### Adjustment of biaxial strain in the (001) plane to set the maximum zone-centre phonon frequency without LO shift of C (diamond)

At which biaxial strain in the (001) plane does the maximum zone-centre phonon frequency without LO shift of C (diamond) come to 1284.7 cm⁻¹, within 4.0 cm⁻¹? Runs with GFN1-xTB in tblite were made to find out. The set of settings was fixed in advance at -2, -1, 0, +1 and +2 %, so runs could be made at these values only.

A first run at 0 % gave 1319.6 cm⁻¹. Too high so far. One run alone could not show the direction, and a second was made at +2 %, with 1286.7 cm⁻¹. That met the target of 1284.7 cm⁻¹ within the tolerance, so the search stopped.